**Search over biaxial strain in the (010) plane for a wanted density of CoNi3Si8 (Cmmm)**

For CoNi3Si8 (Cmmm), the biaxial strain in the (010) plane was sought at which the density equals 4.91 g/cm³, within 0.01 g/cm³. The answer was obtained from PBEsol calculations in VASP. Only 0, +0.75, +1.5 and +2.25 % are available as settings for these runs.

First, a run at 0 % was made, giving 4.97 g/cm³.

Because the result so far was too high and stretching a crystal usually lowers its density, +1.5 % was chosen next. It gave 4.91 g/cm³.

The tolerance is met by this value, so the search was concluded.